We search for the biaxial strain in the (100) plane that brings the density of InTe (I4/mcm) to 6.09 g/cm³, within 0.01 g/cm³, using r2SCAN calculations in the unnamed code. Results can be obtained for -2.4, -1.6, -0.8 and 0 %, but not for intermediate or other settings.

At 0 %, the first run yields 6.04 g/cm³. As the value is too low and stretching a crystal usually lowers its density, the next run uses -0.8 %. The result is 6.10 g/cm³. This satisfies the target within tolerance, and the search ends. Between the runs, the interpolated setting for exactly 6.09 g/cm³ is about -0.667 %.